Goal: find, among 14 crystals that contain nitrogen, a crystal with a density of 5.87 g/cm³, within 0.20 g/cm³. We run PBE in the unnamed plane-wave code on one candidate at a time.

For guidance, this is the known mean atomic mass of each candidate:

```
candidate  structure  mean atomic mass (u)
La3N2           Cmmm                    89
NbN2            R-3m                    40
MoN        rock salt                    55
Ca2Zr2N       I4/mmm                    55
Mg3ZrN3        P-62m                    29
Zn2Si2N       P4/mmm                    40
Ga4AsN3        P-43m                    49
Zr3AlN4        P-43m                    45
B3N            P-4m2                    12
Sc2NF3          P2_1                    27
B3N2Cl        P6/mmm                    16
Mo3N        P6_3/mmc                    75
BN             Pm-3n                    12
ZrAl3N4         Cmmm                    29
```

So to pick the next candidate, we lean on what earlier results show for crystals that contain nitrogen: those with a higher mean atomic mass mostly have a higher density.

We start with NbN2, and its density comes out at 5.08 g/cm³.

Too low. Next is Ga4AsN3, whose mean atomic mass is higher at 49 u, and it gives 5.73 g/cm³.

That's within the tolerance of the target, so we have found our crystal.